Search over pressure for the width of the top valence band of BN (zinc blende)

The question was at which pressure the width of the top valence band of BN (zinc blende) reached 6.81 eV, within 0.03 eV. It was answered with PBEsol calculations in the unnamed plane-wave code. Runs were available for -2, -1, 0, 0.9, 2.1, 9, 15 and 30 GPa, and only for these.

At 0 GPa, the starting point, the result was 6.64 eV.

A second run was made at 9 GPa, because the value was too low and one run did not show the direction. This run gave 6.80 eV. The result lay within the tolerance of the target, so no further runs were made.